Can one of 13 sheets that contain iron reach a work function of 5.45 eV? A match within 0.10 eV counts. We test candidates one after another with PBE, run in SIESTA 5.4.2. For each candidate, the mean nearest-neighbour distance comes from earlier calculations. They are listed here.

| candidate | mean nearest-neighbour distance (Å) |
|---|---|
| FeNiO4 | 1.8812 |
| MnFeBr4 | 2.6652 |
| FeCuCl4 | 2.4315 |
| NbFeS4 | 2.3506 |
| MnFeF4 | 2.1210 |
| FeBr2 | 2.6346 |
| FeI2 | 2.8346 |
| FeCl2 | 2.4786 |
| FeCuO4 | 1.8596 |
| FeCoO4 | 1.8828 |
| FePS3 | 2.1595 |
| FeRhO4 | 1.9148 |
| FeClO | 2.1221 |

The choice follows a trend seen in earlier results for sheets that contain iron. In these crystals, the work function mostly falls as the mean nearest-neighbour distance rises. A larger mean nearest-neighbour distance usually means a smaller work function.

First up is FeRhO4, with a work function of 7.16 eV. The result is above the target. We turn to a crystal with a larger mean nearest-neighbour distance: FeCuCl4, at 2.4315 Å. Its result is 6.33 eV. To bring the value down, we need a larger mean nearest-neighbour distance. MnFeBr4 has 2.6652 Å and gives 5.26 eV. A linear estimate puts the ideal mean nearest-neighbour distance at about 2.6237 Å. Among those left, FeBr2 is nearest with 2.6346 Å. It gives 5.13 eV. FeBr2 breaks the rule of thumb. Its result is further from the target. Other things besides the mean nearest-neighbour distance matter. The search continues. To bring the value up, we need a smaller mean nearest-neighbour distance. FeCl2 has 2.4786 Å and gives 5.46 eV. This is the crystal the search was looking for.